### The biaxial strain in the (11-20) plane at which GaAlN2 (P3m1) reaches a target volume per atom

This section searches for the biaxial strain in the (11-20) plane that brings the volume per atom of GaAlN2 (P3m1) to 11.757 Å³, within 0.020 Å³. All runs use PBE in GPAW 26.7.0. For this question, the available settings are -1, 0, +1 and +2 %, and we cannot compute any values in between.

The first run, at 0 %, gives 11.436 Å³. So far the result is too low. We know that stretching a crystal usually gives it more volume. This points to +2 %, which yields 11.759 Å³. The search stops here, with two runs in total, because this value matches 11.757 Å³ closely enough. By interpolation between the runs, the value of exactly 11.757 Å³ corresponds to about +1.99 %.